**Using the biaxial strain in the (010) plane to reach a given mean nearest-neighbour distance for Si2GeO6 (C222)**

At what biaxial strain in the (010) plane does the mean nearest-neighbour distance of Si2GeO6 (C222) reach 1.6113 Å, to within 0.0008 Å? We answer this with calculations using rigid-ion Morse in LAMMPS 22 Jul 2025. The set of available settings is limited to -2, -1, 0, +1 and +2 %.

Starting at +2 %, we obtain 1.6232 Å. At this stage the value is too high. We know that stretching a crystal usually moves its atoms apart, so we move to 0 % and obtain 1.6151 Å.

From a straight line through the two most recent points, the target lies near -0.9 %. At -1 %, the nearest available setting, the result is 1.6111 Å. The target of 1.6113 Å is met within the tolerance, and the search ends here.